Here we have 17 crystals of space group P-3m1, and we want the one whose formation energy is -1.363 eV/atom, give or take 0.070 eV/atom. The formation energy of each candidate gets calculated with PBEsol in Quantum ESPRESSO, one after the other.

Here is the mean nearest-neighbour distance for every candidate, taken from earlier calculations:

```
candidate   mean nearest-neighbour distance (Å)
Nb3P2C                                     2.38
Sc5NiN6                                    2.18
Hf2NbN3                                    2.22
Mg2SiO4                                    1.77
AlIn2Cu3O6                                 1.90
YAl2N3                                     2.14
CaSn2Sb2                                   3.07
TiMo2CN2                                   2.12
Sc2GaN3                                    2.18
Al2Ni                                      2.45
Ba2CaSi6                                   2.66
Ni2Pd                                      2.47
NiPd                                       2.50
Y3AgIr2                                    2.95
Hg2Sb2Te5                                  3.01
ZrRu2N3                                    2.14
AlInCu2O4                                  1.89
```

Because earlier results for crystals of space group P-3m1 show a larger mean nearest-neighbour distance mostly paired with a higher formation energy, the mean nearest-neighbour distance guides which candidate to try.

We start with Al2Ni, whose formation energy comes out as -0.300 eV/atom. The value is too high. A crystal with a smaller mean nearest-neighbour distance is taken next, AlIn2Cu3O6 (1.90 Å), and gives -1.410 eV/atom. That matches -1.363 eV/atom, so the search ends here after two runs.